### Finding the strain along [001] under uniaxial stress that gives Cr2SiO4 (Fddd) a chosen band gap

The goal is to find the strain along [001] under uniaxial stress that gives Cr2SiO4 (Fddd) a band gap of 1.471 eV, within 0.003 eV. Calculations with LDA in CP2K are used for this. The crystal structures had been relaxed with PBE before these calculations. The calculations can only be done at -3, -1.5, 0, +1.5 and +3 %.

A first run is made at +3 %. It gives 1.336 eV.
The first result, taken at the outermost setting, was under the target. The search can only move one way from there, so 0 % followed, giving 1.437 eV.
The last two runs define a straight line. This line reaches the target at roughly −1.0 %. The run at the nearest setting, −1.5 %, gives 1.464 eV.
The result is closer to the target, but not close enough. I continued in the same direction to −3 %. There the result is 1.471 eV.
This result is within the tolerance of the target. The search ends here.

Here are all the runs in the order they were carried out.

\begin{tabular}{lr}
\hline
strain (\%) & band gap (eV) \\
\hline
3 & 1.336 \\
0 & 1.437 \\
-1.5 & 1.464 \\
-3 & 1.471 \\
\hline
\end{tabular}